Target density: a search across crystals that contain silver

The aim of this search is a density of 9.188 g/cm³ within 0.200 g/cm³ among 14 crystals that contain silver. The density of each candidate was calculated individually with PBE in GPAW. The mean atomic mass of each candidate is already known and is listed in the following table.

\begin{tabular}{lrr}
\hline
candidate & structure & mean atomic mass (u) \\
\hline
TiAl2Ag & P4/mmm & 52 \\
CuAgSn & I4/mmm & 97 \\
Co2Cu3AgSn2 & Amm2 & 82 \\
Mn2InAgTe4 & I-42m & 105 \\
NaScAg2P2 & P-62m & 58 \\
NiCuAgSn & Pmn2\_1 & 87 \\
Mg2AgGe & F-43m & 57 \\
BeAgPt2 & Heusler & 127 \\
Na3Ag2F5 & Immm & 38 \\
AlCoAg & R3m & 65 \\
Ni3AgC & Pm-3m & 59 \\
Ca4Ag2PbBi & R-3m & 99 \\
CaAgP & P-62m & 60 \\
Mn2ZnAg & P4/mmm & 71 \\
\hline
\end{tabular}

For crystals that contain silver, earlier calculations show that the density mostly rises with the mean atomic mass: a higher mean atomic mass usually comes with a higher density. This guided my choice. Starting with Mn2ZnAg, I obtain 7.818 g/cm³. Since the result falls short of the target, the next candidate has a higher mean atomic mass. I took Co2Cu3AgSn2 (82 u) and obtained 9.238 g/cm³. With this result, the crystal meets the target value 9.188 g/cm³, and no further candidates were needed.